### Exercise: setting the mean nearest-neighbour distance of CaFe2As2 (I4/mmm) by changing the shear strain between [110] and [001]

At which shear strain between [110] and [001] does the mean nearest-neighbour distance of CaFe2As2 (I4/mmm) reach 2.4665 Å, within 0.0020 Å? We answer this with PBE calculations in CP2K 2026.2. The available runs cover 0, +2.25, +4.5 and +6.75 %, and no other settings.

The calculation at 0 % comes out at 2.4885 Å.

Our first run sat at the end of the range of settings, and its value came out too high. Only settings on one side remain, so we try +4.5 % next, which gives 2.4658 Å.

We are within the tolerance now, so the search stops here after two runs.

For exactly 2.4665 Å, interpolating between the runs gives a setting of about +4.36 %.